# Finding the biaxial strain in the (001) plane at which SnO (P4/nmm) reaches a target density

For SnO (P4/nmm), the biaxial strain in the (001) plane giving a density of 6.805 g/cm³ within 0.010 g/cm³ is located with r2SCAN+rVV10 calculations in VASP 6.6.1. Calculations are available only at -2.25, -1.5, -0.75 and 0 %.

Starting at 0 %, the result is 6.578 g/cm³. As stretching a crystal usually lowers its density and the result so far is too low, the search moves to -0.75 %, giving 6.654 g/cm³. A linear estimate from the last two runs puts the target at about -2.24 %. The nearest setting available is -2.25 %, which gives 6.802 g/cm³. This meets the target within tolerance, which ends the search.

The following table collects all runs from the preceding description, in the order in which they were made.

| strain (%) | density (g/cm³) |
|---|---|
| 0 | 6.578 |
| -0.75 | 6.654 |
| -2.25 | 6.802 |